Calculations with HSE06, carried out in the unnamed code for one candidate after another, are used to find which of 15 crystals of three elements has a minimum direct gap of 2.192 eV within 0.200 eV. For the structures themselves, a prior relaxation with r2SCAN was used.

The following table gives the mean atomic mass, known already, for all candidates.

| candidate | structure | mean atomic mass (u) |
|---|---|---|
| LaLuO3 | P-6m2 | 72 |
| GaIn5N6 | P31m | 61 |
| Pb6SeS5 | P-6m2 | 124 |
| Y7AlN8 | Cm | 48 |
| Ba2HfO4 | I4/mmm | 74 |
| BaTiF6 | R-3m | 37 |
| AgNbO3 | Fd-3m | 50 |
| TaSbO5 | Cmmm | 55 |
| ZrIn2F6 | C2/m | 48 |
| ZnCd5Te6 | P3m1 | 116 |
| Al6As5P | Cm | 47 |
| HfSn3O8 | C2/m | 55 |
| In2Pb3O6 | I4/mmm | 86 |
| Cd3HgTe4 | P3m1 | 131 |
| HfWO5 | I4mm | 63 |

Previous results for crystals of three elements indicate that a higher mean atomic mass mostly comes with a smaller minimum direct gap. Candidates are chosen with this in mind.

The search starts with ZrIn2F6. Its minimum direct gap is 3.905 eV. This is too high, so a crystal with a higher mean atomic mass comes next: In2Pb3O6, with 86 u. It gives 2.209 eV. Since this falls within the tolerance, the search is complete and this crystal is the answer.